Which of the crystals that contain beryllium has the wanted formation energy

Among 10 crystals that contain beryllium, a crystal with a formation energy of −0.5928 eV/atom, within 0.0400 eV/atom, is sought. Each formation energy comes from an optB88-vdW calculation in VASP 6.6.1, done one candidate after another.

The table lists the mean atomic mass of each candidate, which is already known.

```
candidate  structure  mean atomic mass (u)
ZnBeTe2       Pmc2_1                    82
ZnBeS2        Pmc2_1                    35
Li2BeSnS4        I-4                    34
Na2BeSnS4        I-4                    38
CaBe2P2        P-3m1                    24
MgBe2P2        P-3m1                    21
Be2HgP2        P-3m1                    56
BeAu2SnS4        I-4                    81
Be2PbP2        P-3m1                    57
BeAg2SnS4        I-4                    59
```

In earlier results for crystals that contain beryllium, crystals with a higher mean atomic mass mostly show a higher formation energy, and the candidates are chosen accordingly. Starting with CaBe2P2, the formation energy comes out as −0.8610 eV/atom. Too low. Next comes Na2BeSnS4, whose mean atomic mass is higher at 38 u, and it gives −1.0633 eV/atom. With Na2BeSnS4, the result moved away from the target, against expectation from mean atomic mass. Other factors play a part, and the search goes on. Since the result is too low, BeAg2SnS4 is chosen for its higher mean atomic mass (59 u). It gives −0.5799 eV/atom. After three runs, the search ends with BeAg2SnS4, whose result of −0.5799 eV/atom meets the target of −0.5928 eV/atom.